Selecting from films with (010) faces that contain lanthanum by surface energy

The search covers 11 films with (010) faces that contain lanthanum, with a surface energy of 0.832 J/m², within 0.020 J/m², as the aim. One candidate at a time is calculated with PBE in VASP 6.6.1.

The following table gives, for each candidate, the mean nearest-neighbour distance obtained in earlier calculations.

| candidate | crystal structure | film | mean nearest-neighbour distance (Å) |
|---|---|---|---|
| LaNiC2(010) | Amm2 | 4.6 Å | 1.7971 |
| La4S5O(010) | Cm | 8.6 Å | 2.6015 |
| La2CdSi(010) | Amm2 | 6.8 Å | 2.9140 |
| RbKLa2Te4(010) | C2/m | 7.1 Å | 3.2443 |
| La2S2O(010) | Pnma | 4.1 Å | 2.4879 |
| La2MgTiO6(010) | P2_1/c | 11.3 Å | 2.0445 |
| KLaAl8(010) | C2/m | 8.9 Å | 2.8053 |
| LaLuO3(010) | P2_1/m | 7.5 Å | 2.1796 |
| LaTiSi2(010) | Pmc2_1 | 18.9 Å | 2.6148 |
| LaSi(010) | Pnma | 8.0 Å | 2.7650 |
| Ba2LaNbO6(010) | C2/m | 9.2 Å | 2.1752 |

Among films with (010) faces that contain lanthanum, a larger mean nearest-neighbour distance has mostly come with a lower surface energy in earlier results, which guides the selection.

First, La2MgTiO6(010) is calculated, giving 0.988 J/m². Since the result is too high, LaLuO3(010) is taken next, with its larger mean nearest-neighbour distance of 2.1796 Å. It gives 0.937 J/m². A straight line through the last two results puts the target at a mean nearest-neighbour distance of about 2.4577 Å. Of the crystals left, La2S2O(010) comes nearest, at 2.4879 Å, and gives 0.521 J/m². No untried candidate has a mean nearest-neighbour distance between 2.1796 Å and 2.4879 Å, the interval indicated by the results and by the rule guiding the search. The search therefore stops, with the 0.937 J/m² of LaLuO3(010) as the nearest result.